This section searches 9 crystals of space group R3m that contain oxygen for a density of states near the Fermi level of 0.40 states/eV per atom within 0.02 states/eV per atom. Each candidate is calculated in turn with PBE in Quantum ESPRESSO 7.5.

The following table shows the mean nearest-neighbour distance of each candidate, taken from earlier calculations.

<table>
<tr><th>candidate</th><th>mean nearest-neighbour distance (Å)</th></tr>
<tr><td>BiFeO3</td><td>1.98</td></tr>
<tr><td>CdCuO2</td><td>2.04</td></tr>
<tr><td>K5AuCO</td><td>2.67</td></tr>
<tr><td>TiBiO3</td><td>2.04</td></tr>
<tr><td>AlInCuO4</td><td>1.96</td></tr>
<tr><td>CoPdSeO</td><td>2.08</td></tr>
<tr><td>Zn3Cu2O5</td><td>1.97</td></tr>
<tr><td>ZnCoTeO</td><td>2.10</td></tr>
<tr><td>AlCuSeO</td><td>2.04</td></tr>
</table>

Earlier results for crystals of space group R3m that contain oxygen show that those with a larger mean nearest-neighbour distance mostly have a higher density of states near the Fermi level. This guides the choice of candidates.

For the first candidate, BiFeO3, the calculation yields 0.53 states/eV per atom. The value exceeds the target, so we move to AlInCuO4, whose mean nearest-neighbour distance of 1.96 Å is smaller. It gives 0.41 states/eV per atom. This crystal is the one the search looks for, so it ends here.